At which share of Si replaced by Sn does the mean nearest-neighbour distance of SiO2 (Fd-3m) reach 1.62 Å, within 0.01 Å? Calculations with r2SCAN in VASP 6.6.1 are used to find it. No settings other than 0, 25, 50, 75 and 100 % can be run.

The first run, at 50 %, gives 1.66 Å. Since one run cannot show the direction, and the value is above the target, the next run is at 75 %. It yields 1.78 Å. The last step went in the wrong direction, so the next run is at 25 %, on the other side. It gives 1.63 Å. That meets the target of 1.62 Å. Search complete.